I search 10 crystals that contain magnesium for a transverse speed of sound of 3.67 km/s, allowing 0.08 km/s. One candidate at a time, I compute the transverse speed of sound with PBEsol in VASP 6.6.1. The table below shows the mean nearest-neighbour distance for every candidate, taken from earlier calculations.

| candidate | structure | mean nearest-neighbour distance (Å) |
|---|---|---|
| Mg3AsP | Cmme | 2.6050 |
| Mg3Se2S | P3m1 | 2.5052 |
| Mg2Ge | P-62m | 2.7531 |
| Y3MgO | Pm-3m | 2.5867 |
| MgNi2Te3 | P6_322 | 2.6851 |
| Mg3PCl3 | Pm-3m | 2.5938 |
| Mg3Sb | Cu3Au type | 3.1613 |
| Mg4TiSiO8 | P3m1 | 1.8208 |
| CaMgO2 | P4/mmm | 2.2724 |
| Mg2ZrO4 | I-42d | 1.9680 |

Earlier results for crystals that contain magnesium show that those with a larger mean nearest-neighbour distance mostly have a lower transverse speed of sound. I use this to choose the next candidate.

I start with CaMgO2, whose transverse speed of sound comes out as 5.25 km/s. Too high. I move to a larger mean nearest-neighbour distance and choose Mg2Ge (2.7531 Å), which gives 3.15 km/s. A straight line through the last two results puts the target at a mean nearest-neighbour distance of about 2.6341 Å. Of the crystals left, Mg3AsP comes nearest (2.6050 Å), and it gives 3.69 km/s. This crystal meets the requirement, and the search ends.